At what biaxial strain in the (0001) plane does BN (P6_3/mmc) attain a minimum direct gap of 3.52 eV, to within 0.01 eV? Calculations with LDA in ABINIT 10.8.3 are used to answer this. Calculations are available only at the following settings: -1.5, -1, -0.5 and 0 %.

The first run, at 0 %, gives 3.48 eV.

The first run used the extreme setting, and the value it gave is too low. Only settings on one side of the range remain, so -1 % is tried next. It gives 3.56 eV.

Drawing a straight line through the two most recent points, one expects the target at roughly -0.50 %. The run at -0.5 %, the nearest available setting, gives 3.52 eV.

This value satisfies the tolerance, and the search therefore ends.